Our goal is to find, among 11 crystals with the zinc-blende structure, a crystal with a width of the top valence band of 3.2 eV, to within 0.2 eV. The width of the top valence band is calculated with PBE in the unnamed code, one candidate at a time. To guide the choice we have the mean atomic mass for all candidates, as listed here.

\begin{tabular}{lr}
\hline
candidate & mean atomic mass (u) \\
\hline
InP & 72.90 \\
AlN & 20.49 \\
AgI & 117.39 \\
CsI & 129.91 \\
BAs & 42.87 \\
AlP & 28.98 \\
GaAs & 72.32 \\
BP & 20.89 \\
GaP & 50.35 \\
ZnTe & 96.49 \\
CsBr & 106.41 \\
\hline
\end{tabular}

To choose the next candidate, we lean on earlier results for crystals with the zinc-blende structure, which show that those with a higher mean atomic mass mostly have a smaller width of the top valence band.

1. The first candidate is BAs, which gives 5.1 eV.
2. The result exceeds the target, so a higher mean atomic mass is needed. ZnTe has 96.49 u and gives 2.4 eV.
3. The linear estimate from the last two results is a mean atomic mass of about 80.60 u. We take InP (72.90 u), the closest one left, and get 2.7 eV.
4. As the result falls short of the target, GaP, with a lower mean atomic mass of 50.35 u, is calculated next and gives 3.3 eV.

That settles it: this is the crystal we were looking for, found after four runs.